### Screening crystals that contain antimony for a wanted mean nearest-neighbour distance

Out of 12 crystals that contain antimony, which one has a mean nearest-neighbour distance of 2.241 Å, to within 0.030 Å? I calculated the candidates one by one with r2SCAN in VASP 6.6.1.

Here is the mean atomic mass of every candidate, which is already available.

| candidate | structure | mean atomic mass (u) |
|---|---|---|
| GaAg6Sb | Pmm2 | 104.84 |
| In3AgSbAsSe2 | Pm | 100.87 |
| Ga6SbAs2P3 | Cm | 65.24 |
| In3Ag3SnSb | Pm | 113.57 |
| Cu2SbBr | R-3m | 82.19 |
| CsMgSb | P4/nmm | 92.99 |
| B2SbAs | R3m | 54.58 |
| In3SbP2 | I-4m2 | 88.03 |
| B2SbAs | Pm | 54.58 |
| GaB2SbAs2 | I-4m2 | 60.49 |
| Nb2Cd3Sb3P | R3m | 102.14 |
| AlGa4InSb6 | Cm | 95.94 |

To choose the next candidate, it helps that for crystals that contain antimony a higher mean atomic mass has mostly gone with a larger mean nearest-neighbour distance in earlier results.

Starting with AlGa4InSb6, the calculated mean nearest-neighbour distance is 2.669 Å.

This is too high. Going to a lower mean atomic mass leads to Ga6SbAs2P3, at 65.24 u, which gives 2.399 Å.

That is too high, so the next candidate should have a lower mean atomic mass: B2SbAs (Pm), with 54.58 u. It gives 2.119 Å.

Drawing a straight line through the last two points, the target corresponds to a mean atomic mass near 59.22 u. The nearest remaining crystal is GaB2SbAs2 (60.49 u), which gives 2.222 Å.

This crystal matches the target within tolerance, which ends the search.